For LaAlO3 (cubic perovskite), the question is which strain along [110] under uniaxial stress brings the mean nearest-neighbour distance to 2.0410 Å, within 0.0020 Å. This is answered by calculations with PBE+D3 in SIESTA. Runs are limited to -3, -1.5, 0, +1.5 and +3 %, and no intermediate settings are available.

We begin at +1.5 %, which gives 2.0560 Å. Physically, stretching a crystal usually moves its atoms apart. As the value so far is too high, the next run was made with 0 %, which yields 2.0547 Å. The change was in the right direction but too small, so we move further to −3 % and obtain 2.0272 Å. Drawing a straight line through the two most recent points gives about −1.5 % for the target. The closest setting we can use is −1.5 %, and it yields 2.0408 Å. The result is within the tolerance of the target value, so no further runs are needed.

The following table collects all of these runs in the sequence in which they were performed.

| strain (%) | mean nearest-neighbour distance (Å) |
|---|---|
| 1.5 | 2.0560 |
| 0 | 2.0547 |
| −3 | 2.0272 |
| −1.5 | 2.0408 |